### Determination of the pressure at which ZrRu (CsCl type) attains a prescribed density

The following question is considered: at which pressure is a density of 9.67 g/cm³ obtained for ZrRu (CsCl type), within 0.03 g/cm³? It is answered by calculations with PBE in Quantum ESPRESSO 7.5. The settings open to calculation are restricted to 0, 3, 6 and 12 GPa.

The search is begun at 0 GPa, where 9.15 g/cm³ is obtained. Because the current result is too low and pressure raises the density, the search proceeds to 6 GPa. The value found there is 9.43 g/cm³.

From a straight line through the two most recent results, the target is expected at about 11.1 GPa. At 12 GPa, the closest setting available, 9.69 g/cm³ is obtained. The tolerance is thereby met, and no further runs are needed.